Target mean nearest-neighbour distance of SnSiO4 (Cmmm) reached through the biaxial strain in the (001) plane

For SnSiO4 (Cmmm), the biaxial strain in the (001) plane giving a mean nearest-neighbour distance of 1.8116 Å (within 0.0008 Å) is determined by a series of LDA runs in CP2K. No settings other than -1.5, -1, -0.5 and 0 % were considered in the runs.

The search is started at 0 %, which gives 1.8222 Å.

It is known that stretching a crystal usually moves its atoms apart. As the current value is too high, -1 % is run next and gives 1.8138 Å.

The change was in the right direction but too small. A run further on, at -1.5 %, gives 1.8099 Å.

Neither -1.5 % nor -1 %, adjacent among the available settings, gives a result within the tolerance, although the target of 1.8116 Å lies between them. The closest result, 1.8099 Å, is obtained for -1.5 %. The target would be reached at about -1.28 % on a linear estimate.